## Screening crystals that contain iridium by mean nearest-neighbour distance

The task: find one of 11 crystals that contain iridium whose mean nearest-neighbour distance is 2.744 Å, within 0.030 Å. We calculate candidates one by one with LDA in the unnamed plane-wave code.

Each candidate comes with a known mean atomic mass, listed below.

```
candidate    structure  mean atomic mass (u)
FeIr              R-3m                   124
PtIr4RuSi6       I-42m                   103
NiCu7Ag2Ir2       Pmm2                    92
Al6CuIrMo         I4mm                    57
Mn6NiIrN2       P4/mmm                    61
PdIrSi           P-62m                   109
Au2PtIr          P-6m2                   195
VIrRu2O8            Pm                    48
IrRu3O8           P2/m                    52
MnIr            P4/mmm                   124
Co2PdIrSi8        P2/m                    53
```

For crystals that contain iridium, earlier results link the two properties: when the mean atomic mass is higher, the mean nearest-neighbour distance is mostly larger. We choose candidates with this in mind.

First we calculate IrRu3O8. We get 1.918 Å.

Too low. Au2PtIr has a higher mean atomic mass, 195 u. Its result is 2.744 Å.

That matches the target of 2.744 Å, and we stop here after two runs.